For C (diamond), a density of 2.314 g/cm³ is wanted, with a tolerance of 0.060 g/cm³. The share of C replaced by Si is changed from run to run, and the density is calculated each time with Tersoff in LAMMPS. The choice of settings is limited, since a run can be set up only at 0, 37.5, 62.5, 87.5 and 100 %.

To begin with, a calculation is made at 0 %. It gives 3.520 g/cm³.

The search was started at an extreme setting, and the result came out too high. Only one direction is left open. With 62.5 %, the next run yields 2.939 g/cm³.

The value has moved towards the target, but not far enough. So the setting is moved further in the same direction, to 87.5 %, where 2.553 g/cm³ is obtained.

The target has not yet been reached, although the last step went the right way. A run further on, at 100 %, gives 2.328 g/cm³.

This is within the tolerance, so the search is complete.